We want to find the pressure at which Sc2Sb2Te3Se3 (Pm) has a lattice parameter c of 9.97 Å, to within 0.02 Å. The calculations use r2SCAN+D3(BJ) in VASP 6.6.1. Only the settings 0, 1, 2 and 4 GPa can actually be computed here.

The first run, at 0 GPa, gives 10.28 Å. The current value is too high. From physics, pressure usually shortens the lattice parameters, so the search moves on to 1 GPa. The result is 10.10 Å.

A linear estimate from the last two points puts the target near 1.7 GPa, so we run at 2 GPa, the closest setting, and get 9.97 Å. This lands close enough to 9.97 Å, and we stop.